One of 15 crystals of two elements is to be identified whose shear modulus comes to 46 GPa, within 4 GPa. The candidates are calculated in turn with SevenNet-0 in SevenNet. The following table lists the candidates together with their volume per atom, taken from earlier calculations.

```
candidate,structure,volume per atom (Å³)
LaY,P3m1,34.9
TaC,P6_3/mmc,13.2
IrO2,Pa-3,10.0
ZrGe,rock salt,20.9
LaAs,NiAs type,30.0
TiC,rock salt,10.2
HfN,zinc blende,14.8
MnCo3,P-6m2,10.4
MgSe,zinc blende,27.0
TaC,WC type,11.6
Si9Sn,I-4,21.5
CoCu,P2/m,11.4
SiGe11,P3m1,23.4
PdSe2,Pa-3,20.3
RbF,CsCl type,20.7
```

In earlier results for crystals of two elements, the volume per atom and the shear modulus mostly move in opposite directions, a larger volume per atom corresponding to a lower shear modulus. This trend directs the search. The search begins with RbF. Its shear modulus is 8 GPa. Being below the target, the result points to a crystal with a smaller volume per atom. For HfN, with 14.8 Å³, the calculation gives 33 GPa. A linear estimate from the last two results puts the target near a volume per atom of 11.7 Å³. The closest remaining candidate is TaC (WC type), with 11.6 Å³, which yields 108 GPa. By a linear estimate, the target corresponds to a volume per atom of about 14.2 Å³. The candidate nearest to this, TaC (P6_3/mmc) at 13.2 Å³, yields 48 GPa. The crystal sought has thereby been found, after four runs in total.